## Finding the biaxial strain in the (100) plane that gives Hf2Nb3 (Fmmm) a target volume per atom

The task was to determine at which biaxial strain in the (100) plane Hf2Nb3 (Fmmm) has a volume per atom of 19.539 Å³ to within 0.010 Å³. I answered it with PBE runs in VASP. Only the settings -0.75, 0, +0.75 and +1.5 % are open to me for calculations.

The first run, at 0 %, gave 19.614 Å³. The value so far is too high. Since stretching a crystal usually gives it more volume, I moved to −0.75 %, which gave 19.538 Å³. The result lies within the tolerance of the target, so no further runs are needed. Interpolating between the runs, exactly 19.539 Å³ would be reached at about −0.740 %.